The task was to identify which of 11 crystals of space group Immm has a formation energy of −1.38 eV/atom within 0.06 eV/atom. The formation energy was computed successively for individual candidates with rev-vdW-DF2 in CP2K.

Values of the mean nearest-neighbour distance from earlier calculations are collected for all candidates in the following table.

| candidate | mean nearest-neighbour distance (Å) |
|---|---|
| ZrHf4N5 | 2.25 |
| YAl2N3 | 2.08 |
| VPt2 | 2.70 |
| Zn3Se2S | 2.60 |
| TaPd2 | 2.78 |
| ZrHf4C5 | 2.32 |
| YSc2N3 | 2.27 |
| Hf2TaC3 | 2.27 |
| YGa2N3 | 2.15 |
| Cd3Se2S | 2.79 |
| ZrTi2N3 | 2.14 |

Among crystals of space group Immm, a larger mean nearest-neighbour distance has mostly been found together with a higher formation energy in earlier results, and the selection of candidates was guided accordingly. The calculation for Cd3Se2S, taken first, gives −0.56 eV/atom. Since the result is too high, ZrHf4C5, whose mean nearest-neighbour distance is smaller at 2.32 Å, was calculated next, giving −1.12 eV/atom. Linear estimation from the two most recent results points to a mean nearest-neighbour distance of about 2.10 Å. Among the remaining crystals, YAl2N3, with 2.08 Å, is closest and gave −1.37 eV/atom. As this value matches the target within the tolerance, the search ends with this crystal, after three runs in total.